Adjusting the biaxial strain in the (001) plane to obtain a target strain normal to the plane for Ti3SiO8 (C2/m)

The question addressed here was at which biaxial strain in the (001) plane the strain normal to the plane of Ti3SiO8 (C2/m) would equal −1.754 % to within 0.200 %. It was answered with rigid-ion Morse calculations in LAMMPS. The grid of settings comprised -2, -1, +1 and +2 % only.

The first run, at −2 %, gave 1.789 %. The result was too high. It is known that a crystal that is stretched in a plane usually gets thinner across it. The search therefore moved to −1 %, and this run gave 0.878 %. A linear estimate from the last two runs placed the target near +1.9 %, so the next run was made at +2 %, the closest available setting. It gave −1.722 %. With this result inside the tolerance, the search ended.